Target for GeBr4 (P2_1/c): density of 3.722 g/cm³, tolerance 0.010 g/cm³. The setting varied is biaxial strain in the (001) plane. Calculations use r2SCAN+D3(BJ) in VASP 6.6.1. We can compute at 0, +1.5, +3 and +4.5 %, and at no setting in between.

The starting run, at 0 %, yields 3.807 g/cm³. As stretching a crystal usually lowers its density, a value that is too high calls for a step toward +3 %. That run gives 3.645 g/cm³. Drawing a line through the last two results gives about +1.6 %. At +1.5 % the result is 3.724 g/cm³. That meets the target of 3.722 g/cm³ within tolerance. Search closed after three runs.